The band gap of KZr2BiO6 (Pmm2) as a function of the pressure

Which pressure brings the band gap of KZr2BiO6 (Pmm2) to 3.311 eV, within 0.009 eV, was established by successive PBE calculations with CP2K. Calculations are available only at 0, 2.5, 5 and 10 GPa, so the search is confined to these settings.

The first calculation, at 5 GPa, gives 3.474 eV.

The value is too high, but the direction of the required change is not yet known. A calculation at 0 GPa gives 3.315 eV. That result falls within the tolerance, which brought the search to an end.